### Crystals that contain antimony screened for a given effective electron mass

Calculations with LDA in CP2K 2026.2 were made, one candidate at a time, to find which of 14 crystals that contain antimony had an effective electron mass of 1.16 mₑ within 0.02 mₑ.

The table below lists the minimum direct gap of each candidate, taken from earlier calculations.

| candidate | minimum direct gap (eV) |
|---|---|
| Al5SbAs2P2 (R3m) | 0.8 |
| NaSbO3 (R-3) | 2.8 |
| Al3GaSb4 (P-43m) | 0.7 |
| Al5Sb4As (R3m) | 0.5 |
| Al4Sb3As (P3m1) | 0.4 |
| Ge3Sb2O9 (P6_3/m) | 3.3 |
| AlGa6Sb7 (Imm2) | 0.3 |
| CuBiSbCl (P3m1) | 0.7 |
| Sb2PI2Cl (Pmc2_1) | 0.6 |
| ScSbTe2Se (P2_1/m) | 0.7 |
| ScSbSe3 (R3m) | 0.8 |
| In2Sb2Te3S3 (Cm) | 0.5 |
| Sb2Se3 (Pnma) | 0.7 |
| AlGa2SbAs2 (Cm) | 0.6 |

For crystals that contain antimony, a larger minimum direct gap had mostly gone with a larger effective electron mass in earlier results, and this was used to decide which candidate to try.

For Al3GaSb4, the first candidate, the effective electron mass came out as 0.11 mₑ. The result was too low. Next came Ge3Sb2O9, with a larger minimum direct gap of 3.3 eV, which gave 1.15 mₑ. The crystal sought had been found, after two runs.